To determine the biaxial strain in the (0001) plane at which GaAlP2 (R3m) attains a density of 3.197 g/cm³, within 0.009 g/cm³, a series of r2SCAN+D4 calculations was carried out in the unnamed plane-wave code. Calculations are available only at 0, +1.2, +2.4 and +3.6 %, so the search is confined to these settings.

At 0 %, the initial run yields 3.260 g/cm³. Because stretching a crystal usually lowers its density, a result that is too high points to the side of the range where +1.2 % lies, and the run at that setting gave 3.201 g/cm³. That result falls within the tolerance, which brought the search to an end.